The aim is an electron affinity of 1.158 eV (tolerance 0.007 eV) for MnH2O2 (single layer), to be reached by varying the biaxial strain in its plane. Calculations use PW91 in SIESTA. The accessible settings are restricted to -1, 0, +1 and +2 %.

We start at 0 % and obtain 1.181 eV.

Too high, but a single point leaves the direction open, so a second run follows at +1 %. It yields 1.217 eV.

A linear estimate from the last two points places the target near -0.6 %. We run the closest setting, -1 %, and obtain 1.145 eV.

The target of 1.158 eV is bracketed by the neighbouring settings -1 % and 0 %, and no setting lies in between. Of the two, -1 % comes closer with 1.145 eV, still outside the tolerance. Linear interpolation suggests about -0.6 %.